There are 10 crystals of space group Amm2. We need one with a net spin moment per atom of 1.18 μB within 0.04 μB. Each candidate is run separately with PBEsol in Quantum ESPRESSO.

Earlier runs already give the density of states near the Fermi level for all candidates. See the table.

```json
[
  {"candidate": "MnFeNi3Pd3", "DOS within 0.2 eV of the Fermi level (states/eV per atom)": 0.671},
  {"candidate": "FeNiB2", "DOS within 0.2 eV of the Fermi level (states/eV per atom)": 0.457},
  {"candidate": "FePdB2", "DOS within 0.2 eV of the Fermi level (states/eV per atom)": 0.405},
  {"candidate": "Co3Rh3W2", "DOS within 0.2 eV of the Fermi level (states/eV per atom)": 0.632},
  {"candidate": "RuPbSeO3", "DOS within 0.2 eV of the Fermi level (states/eV per atom)": 0.626},
  {"candidate": "FePtB2", "DOS within 0.2 eV of the Fermi level (states/eV per atom)": 0.448},
  {"candidate": "Mn3Ga2Fe3", "DOS within 0.2 eV of the Fermi level (states/eV per atom)": 0.934},
  {"candidate": "Fe3Pd2Re3", "DOS within 0.2 eV of the Fermi level (states/eV per atom)": 0.875},
  {"candidate": "MnFeCo3Pd3", "DOS within 0.2 eV of the Fermi level (states/eV per atom)": 0.973},
  {"candidate": "AlFe3Ni3Sb", "DOS within 0.2 eV of the Fermi level (states/eV per atom)": 0.800}
]
```

The choice follows a trend seen in earlier results. For crystals of space group Amm2, those with a higher density of states near the Fermi level mostly have a larger net spin moment per atom.

Run 1 is RuPbSeO3. The net spin moment per atom comes out at 0.19 μB. The result is below target. We move to a higher density of states near the Fermi level and pick Mn3Ga2Fe3 (0.934 states/eV per atom). Result: 1.19 μB. This crystal fits the target 1.18 μB. The search ends here, after two runs.